Search among crystals of space group Amm2 for a specified minimum direct gap

To find which of 12 crystals of space group Amm2 has a minimum direct gap of 5.52 eV within 0.20 eV, calculations with r2SCAN in VASP were carried out candidate by candidate. The geometries were taken from an earlier relaxation with LDA. Each candidate's mean atomic mass, known beforehand, is shown below.

| candidate | mean atomic mass (u) |
|---|---|
| LiYS2O8 | 24.0 |
| WSnO5 | 54.6 |
| BaZr2PbO6 | 62.3 |
| Ba2TiPbO6 | 62.6 |
| ZrSiO4 | 30.6 |
| ZrTiPb2O6 | 64.9 |
| Ba2HfTiO6 | 59.7 |
| NaLaZr2O6 | 44.0 |
| HfWO5 | 63.2 |
| Sr2HfTiO6 | 49.8 |
| Sr2NbBiO6 | 57.3 |
| Ba2ZrTiO6 | 51.0 |

The selection was guided by earlier results for crystals of space group Amm2, in which a higher mean atomic mass is mostly accompanied by a smaller minimum direct gap.

1. The first candidate is Sr2NbBiO6, whose minimum direct gap was calculated as 1.43 eV.
2. This result is too low, so a candidate with a lower mean atomic mass was taken next: LiYS2O8, with a mean atomic mass of 24.0 u. It gave 5.91 eV.
3. A straight line through the last two results places the target at a mean atomic mass of about 26.9 u. Of the remaining candidates, ZrSiO4 comes nearest (30.6 u), and it gave 5.47 eV.

With 5.47 eV, ZrSiO4 lies within the tolerance of the target. The search required three runs.